Finding the biaxial strain in the (0001) plane at which Ce2ZrO6 (P-3m1) attains a chosen density

The aim here is to find at which biaxial strain in the (0001) plane the density of Ce2ZrO6 (P-3m1) comes to 6.82 g/cm³, within 0.01 g/cm³. I answer this with CHGNet 0.3.0+D3(BJ) calculations in the chgnet package. Calculations can be carried out only at the following settings: -0.8, 0, +0.8 and +1.6 %.

My first run used +1.6 % and gave a value of 6.74 g/cm³.

It is known that stretching a crystal usually lowers its density. As my value so far was too low, I moved to 0 %, where the calculation gave 6.82 g/cm³. The result agrees with the target within the tolerance, and the search was complete after two runs.